The aim of this part was to find the biaxial strain in its plane at which the film height of VRhGeSnTe6 (single layer) reached 3.15 Å, within 0.02 Å. To answer this, calculations were run with CHGNet 0.3.0 in the chgnet package. For this question, the available settings were 0, +1.2, +2.4 and +4.8 %, and each run used one of these values.

I started at 0 %, which gave 3.20 Å. Since the first run had been at the end of the available settings and its value was too high, the remaining candidates all lay on one side. Running +1.2 % next gave 3.14 Å. This met the target of 3.15 Å within the tolerance, so the search was complete. From an interpolation between the runs, exactly 3.15 Å would be reached at about +1.00 %.